# Identification among crystals that contain silver of a crystal with a given mean nearest-neighbour distance

The aim is to identify, among 14 crystals that contain silver, one whose mean nearest-neighbour distance equals 2.83 Å within 0.04 Å. Each candidate is calculated separately in the unnamed code using r2SCAN.

Each candidate is listed below with its previously known mean atomic mass.

| candidate | structure | mean atomic mass (u) |
|---|---|---|
| Na2AgAuTeSe | Pmm2 | 92.9 |
| NiCu2Ag | I4/mmm | 73.4 |
| ZrZnAgC2 | I-4m2 | 57.7 |
| TlAgTe | Cmcm | 146.6 |
| AgPt5 | P4/mmm | 180.5 |
| Ag2SiTe3 | Cmc2_1 | 104.4 |
| Zn2AlAgSeS3 | Cm | 55.1 |
| AlAgO2 | P6_3/mmc | 41.7 |
| LaAgSO | P3m1 | 73.7 |
| AlAgSe2 | P3m1 | 73.2 |
| Sc2Nb2AgAu | Cm | 96.8 |
| AgIr2W | P4/mmm | 169.0 |
| ScAgO2 | R-3m | 46.2 |
| ScAlAg2O4 | P-3m1 | 44.0 |

Earlier results for crystals that contain silver show that those with a higher mean atomic mass mostly have a larger mean nearest-neighbour distance. This trend guides the choice of the next candidate.

For the first candidate, Sc2Nb2AgAu, the calculation yields 2.95 Å.

Too high, so LaAgSO is tried next, with a lower mean atomic mass of 73.7 u. Its result is 2.42 Å.

A straight line through the last two results puts the target at a mean atomic mass of about 91.6 u. Among the remaining candidates, Na2AgAuTeSe comes nearest, with 92.9 u, and it gives 2.91 Å.

The search ends here without a match. Judging by the results obtained so far and by the rule that guided the search, the crystal sought should have a mean atomic mass between 73.7 u and 92.9 u, yet none of the candidates not yet computed falls within that interval. The closest value found was that of Na2AgAuTeSe, at 2.91 Å.